Here we search for the pressure that gives ZnSnO2 (P4/nmm) a volume per atom of 15.420 Å³, within 0.200 Å³, using rev-vdW-DF2 in VASP. Keep in mind that runs can be done at 0, 4, 8 and 16 GPa and nowhere in between.

A first run at 16 GPa gives 13.040 Å³.

So far the result is too low. We know that pressure lowers the volume per atom, so we move to 8 GPa and get 15.387 Å³.

That is close enough to 15.420 Å³, so we stop.